**Si3Ge (Pmn2_1) and its strain normal to the plane: a scan of biaxial strain in the (001) plane**

The strain normal to the plane of Si3Ge (Pmn2_1) is calculated at several values of biaxial strain in the (001) plane with PBEsol in VASP, until it reaches −1.122 % to within 0.100 %. Runs can be carried out at -1.5, -0.75, +0.75 and +1.5 %, and nowhere in between.

The initial calculation, at +0.75 %, returns −0.593 %.

At this stage the result is too high. It is known that a crystal that is stretched in a plane usually gets thinner across it, so the search moved to +1.5 %, which gave −1.190 %.

The result is within the tolerance, and no further runs are needed.

An interpolation between the runs puts the point of exactly −1.122 % at roughly +1.415 %.